This study searches among 15 crystals that contain aluminium for one with a longitudinal speed of sound of 9.98 km/s, to within 0.20 km/s, calculating candidates one by one with PET-OMAD-S in UPET 0.3.1.

For all candidates, the mean atomic mass is known in advance, as shown below.

| candidate | structure | mean atomic mass (u) |
|---|---|---|
| Nb3Al5 | Pmmm | 52 |
| AlGaIn8As4P6 | P1 | 75 |
| AlAg | I4_1/amd | 67 |
| ScAl2InN4 | I-4 | 34 |
| AlGa2InS6 | R3 | 47 |
| TiAl6W | P4/mmm | 49 |
| AlN | P4_2/mnm | 20 |
| LiAlPI | R3m | 48 |
| AlIn4BBi4P2 | C222 | 116 |
| AlIn2SbP2 | P3m1 | 73 |
| AlRh | NiAs type | 65 |
| AlBP2 | R3m | 25 |
| Al2Ga4P3N3 | P3m1 | 39 |
| TiAlIrRu | F-43m | 92 |
| AlGaIn3Sb5 | Cm | 105 |

The search is guided by a trend seen in earlier results for crystals that contain aluminium, where a higher mean atomic mass mostly comes with a lower longitudinal speed of sound.

For AlBP2, the first candidate, the result is 8.48 km/s. As the result falls short of the target, we turn to a crystal with a lower mean atomic mass, namely AlN (20 u), which yields 9.89 km/s. Its result matches the target of 9.98 km/s within the tolerance, so the search stops after two runs with this crystal.